## Dependence of the volume per atom of IrO2 (rutile) on the strain along [001] under uniaxial stress

Calculations with PBEsol, performed in GPAW, are used to find the strain along [001] under uniaxial stress at which IrO2 (rutile) has a volume per atom of 10.368 Å³, allowing a deviation of 0.005 Å³. Calculations are available only at the settings -4.5, -3, -1.5 and 0 %.

Starting at 0 %, the calculation produces 10.479 Å³. At this stage the value was too high. It is known that stretching a crystal usually gives it more volume. The search therefore turned to -1.5 %, and the result was 10.435 Å³.

Since the previous step was in the right direction but too short, the search goes further, to -3 %, where the result is 10.399 Å³. A straight line fitted to the previous two runs crosses the target at about -4.3 %. The next calculation uses the closest available setting, -4.5 %, and yields 10.369 Å³. This meets the target of 10.368 Å³ within the tolerance, and the search concludes after four runs.

For reference, the runs described above are given below in the order in which they were made.

```
strain (%),volume per atom (Å³)
0,10.479
-1.5,10.435
-3,10.399
-4.5,10.369
```